# Which of the crystals of space group P2/m has the wanted mean nearest-neighbour distance

Which of these 12 crystals of space group P2/m has a mean nearest-neighbour distance of 2.559 Å, within 0.020 Å? We find out by calculating one candidate after another with PBE+D3(BJ) in GPAW 26.7.0.

Known beforehand, the mean atomic mass of the candidates:

```
candidate,mean atomic mass (u)
ZrTi3S8,40.9
YNbSe4,82.9
Bi4TeSe2S3,121.8
ZrTiSn2Se8,84.0
TiVS4,37.8
Mo2SeS3,61.2
TiSnSe4,80.4
Sb4Te3Se3,110.7
HfSnS4,70.9
NbInP2I2,87.2
Bi4Te3Se3,145.6
HfSn3Se8,97.2
```

Earlier results on crystals of space group P2/m link the two properties. Where the mean atomic mass is higher, the mean nearest-neighbour distance is mostly larger as well, and this guides which candidate to try.

First candidate: NbInP2I2. Its mean nearest-neighbour distance comes out at 2.610 Å. Above target. Next is TiSnSe4, with a lower mean atomic mass of 80.4 u. Result: 2.595 Å. Linear estimate from the last two results: a mean atomic mass of about 64.1 u. The closest remaining candidate is Mo2SeS3 (61.2 u). Result: 2.418 Å. A straight line through the last two results puts the target at a mean atomic mass of about 76.5 u. Of the candidates left, HfSnS4 comes nearest, at 70.9 u, and gives 2.550 Å. This is the crystal that was sought, with a value matching 2.559 Å.